Which of 11 crystals of two elements has a density of 9.24 g/cm³, within 0.40 g/cm³, is determined with r2SCAN in the unnamed plane-wave code, the density being calculated for one candidate at a time.

Each candidate is listed below with its mean atomic mass, known in advance.

| candidate | mean atomic mass (u) |
|---|---|
| CoAs2 (P2_1/c) | 70 |
| In2Co (Fddd) | 96 |
| SrPt2 (cubic Laves) | 159 |
| ScS (rock salt) | 39 |
| Pd5Pt3 (R-3m) | 140 |
| InRh (CsCl type) | 109 |
| Ga3Mo2 (P4/m) | 80 |
| GaAs (Pa-3) | 72 |
| Ge3N4 (I-43d) | 39 |
| LiPt7 (Fm-3m) | 172 |
| Nb3Ag (Cu3Au type) | 97 |

Earlier results for crystals of two elements indicate that a higher mean atomic mass mostly comes with a higher density, and the candidates are chosen with this in mind. SrPt2 is calculated first and yields 13.27 g/cm³. Since the target has been exceeded, InRh is chosen for its lower mean atomic mass of 109 u, and it gives 10.99 g/cm³. The value lies above the target. The next candidate, In2Co, has a lower mean atomic mass (96 u) and yields 8.86 g/cm³. The target is met by this crystal, so no further candidates are examined.